For Ge3Sn3N8 (Pm), the biaxial strain in the (100) plane is varied until the minimum direct gap reaches 0.464 eV within 0.005 eV. All runs use PBE in ABINIT. Calculations can be performed at 0, +0.75, +1.5 and +2.25 % only.

At 0 %, the first run yields 0.565 eV.

With the first run at an end of the range and its value too high, only one direction is left to explore. The workflow continues with +1.5 %: 0.512 eV.

The linear estimate from the last two runs is about +2.86 %. The run at +2.25 %, the closest available setting, gives 0.467 eV.

With this result inside the tolerance, the workflow finishes after three runs.

The table below lists all runs described above, in the order in which they were made.

```
strain (%)  minimum direct gap (eV)
0                             0.565
1.5                           0.512
2.25                          0.467
```